Choosing among crystals of space group R3m that contain nitrogen by effective hole mass

Which of 8 crystals of space group R3m that contain nitrogen has an effective hole mass of 0.984 mₑ, to within 0.050 mₑ? The effective hole mass is calculated for one candidate at a time, with GLLB-SC in GPAW 26.7.0. Each crystal structure was first relaxed with PBEsol, and the calculations were then performed on the relaxed structures.

From previous calculations we already know the band gap of each candidate. These values are collected in the following table.

| candidate | band gap (eV) |
|---|---|
| NaCNO | 8.2 |
| HfSiGe4N8 | 3.1 |
| GaAlN2 | 4.4 |
| AgCNO | 3.7 |
| Ge2SiN4 | 3.7 |
| ZrSi3GeSnN8 | 2.2 |
| LiCNO | 8.0 |
| Si3GeSn2N8 | 2.8 |

In earlier results for crystals of space group R3m that contain nitrogen, crystals with a larger band gap have usually had a larger effective hole mass. The search makes use of this trend. Our first candidate, ZrSi3GeSnN8, gives 0.522 mₑ. Too low. A larger band gap should help, so AgCNO is next, with a band gap of 3.7 eV. It gives 1.156 mₑ. The last two results, joined by a straight line, point to a band gap near 3.3 eV. We therefore try HfSiGe4N8 (3.1 eV), the nearest remaining candidate, and obtain 0.965 mₑ. As this falls within the tolerance, the search ends with this crystal, after three runs in total.